# Finding the biaxial strain in the (001) plane that gives Fe2PO5 (I4_1/amd) the wanted strain normal to the plane

Here's the question: at which biaxial strain in the (001) plane does the strain normal to the plane of Fe2PO5 (I4_1/amd) reach 1.1 %, to within 0.2 %? We answer it with MACE-MPA-0 calculations in MACE. Before guessing, remember that the setting can only be -2, -1, +1 and +2 %, because those are the runs we are able to do.

First we try +1 %, which gives −1.0 %. So far the result is too low. We know that a crystal that is stretched in a plane usually gets thinner across it. That points us to −2 %, which comes out at 2.0 %. From a linear estimate based on the last two runs, the target should be near −1.1 %, so the next run is at −1 %, the nearest available, giving 1.0 %. That is within the tolerance, so we stop.